We searched for the share of Hf replaced by Zr at which the lattice parameter b of Hf3Ti3Al2Ni (Amm2) equals 13.101 Å to within 0.006 Å. All runs used LDA as implemented in SIESTA 5.4.2. No setting other than 0, 33.3, 66.7 and 100 % is accessible to the calculations.

The first run, at 66.7 %, gave 13.084 Å.

Since one run alone gives no direction and the value was too low, a second run followed at 100 %. It yielded 13.113 Å.

No available setting meets the tolerance. The results for 66.7 % and 100 %, two adjacent settings, lie on either side of 13.101 Å. The better of these is 100 %, giving 13.113 Å. Interpolating linearly between them, the target would be reached at about 86 %.